The aim is to locate the share of Ti replaced by Zr for which Sc4Ti3O12 (R-3) has a formation energy of -3.440 eV/atom, accurate to 0.007 eV/atom, and SevenNet calculations at the SevenNet-0+D3(BJ) level serve this purpose. Because runs can be performed only at 0, 33.3, 66.7 and 100 %, the discussion that follows is confined to these settings.

A calculation at 0 % provides the starting value of -3.366 eV/atom. A value that is too high at the very end of the range leaves only the settings on one side to be tried, and the search accordingly moved to 66.7 %, where the result was -3.435 eV/atom. This lies within the tolerance, and the search ended there.